Among 14 crystals that contain tin, I'm looking for one whose volume per atom comes to 23.565 Å³, within 0.800 Å³. Method: GFN1-xTB in tblite, one candidate per run. Known mean atomic mass for all candidates:

```
candidate          mean atomic mass (u)
Si2Ge3Sn2C (Amm2)                    65
Si4Ge3Sn3 (Imm2)                     69
Ge2Sn (I4_1/amd)                     88
Si5Sn (Cmc2_1)                       43
Si4GeSn3 (Pmm2)                      68
Ge3Sn (Fmm2)                         84
Si5SnC6 (P3m1)                       28
SiSnC8 (Cm)                          24
SiGe7Sn2 (Imm2)                      77
GeSnC14 (Amm2)                       22
Ge5Sn2C (R3m)                        77
Si3Sn7 (R3m)                         92
Si2Ge5Sn5 (Cm)                       84
Si4Ge7Sn (Cm)                        62
```

Earlier results for crystals that contain tin show that those with a higher mean atomic mass mostly have a larger volume per atom as well. That guides which candidate to try.

1. I started with SiGe7Sn2, which gives a volume per atom of 25.399 Å³.
2. The result is above the target, so the next candidate should have a lower mean atomic mass. Si4Ge3Sn3 has 69 u and comes out at 25.545 Å³.
3. Against the rule of thumb, Si4Ge3Sn3 moved away from the target. Mean atomic mass is a guide, not the whole story. Since the value is too high, the next crystal needs a lower mean atomic mass. Si4Ge7Sn has a mean atomic mass of 62 u. Its calculated value is 24.067 Å³.

That matches the target of 23.565 Å³, and the search is done after three runs.